**Searching among crystals of space group Pnma that contain oxygen for a given shear modulus**

This search runs through 8 crystals of space group Pnma that contain oxygen to find a shear modulus of 110.47 GPa, allowing 2.00 GPa. Calculations with PBE in the unnamed code are done for one crystal at a time.

Earlier calculations give the volume per atom for every candidate. The values are as follows.

```
candidate  volume per atom (Å³)
YCoO3                     10.47
HfSO5                     16.26
ScHO2                     10.10
SrMgO2                    14.18
GaHO2                      8.55
CrHO2                      8.30
AlHO2                      7.59
SrZnO2                    14.20
```

Among crystals of space group Pnma that contain oxygen, a larger volume per atom has mostly gone with a lower shear modulus in earlier results. The choice of candidates follows this.

The search starts with HfSO5, which gives 31.69 GPa. This is too low, so a crystal with a smaller volume per atom is next: AlHO2, with 7.59 Å³. It gives 110.07 GPa. The target was 110.47 GPa. This crystal meets it within the tolerance, so the search stops here.